Using MACE-MPA-0 in MACE 0.3.16, we look for the share of La replaced by Y at which LaLuO3 (Pnma) has a lattice parameter a of 6.0094 Å, give or take 0.0070 Å. In this workflow the setting can take the values 0, 25, 50, 75 and 100 % and nothing in between.

The first run, at 75 %, gives 5.9122 Å.

This is below the target, and one run does not show which way to go, so a second run is made at 25 %. It gives 5.9816 Å.

A straight line through the last two runs reaches the target at about 5 %. The nearest setting available is 0 %, which gives 6.0093 Å.

With that, the target is reached within the tolerance and the workflow stops.